### Dependence of the minimum direct gap of SiO2 (P4_32_12) on strain along [100] under uniaxial stress

For SiO2 (P4_32_12), the aim is a minimum direct gap of 7.447 eV within 0.004 eV, reached by varying the strain along [100] under uniaxial stress. The runs use HSE06@PBE in GPAW. The crystal structures were relaxed beforehand with PBEsol. Calculations are available only at the settings -1.5, -0.75, 0, +0.75 and +1.5 %.

The first run, at +0.75 %, gives 7.404 eV. To learn which way to move from a value below the target, a second calculation is carried out at 0 %. It gives 7.430 eV. A linear estimate from the last two results places the target near -0.49 %. The closest setting available, -0.75 %, yields 7.447 eV. The target of 7.447 eV is thereby met within the tolerance, and the search ends after three runs.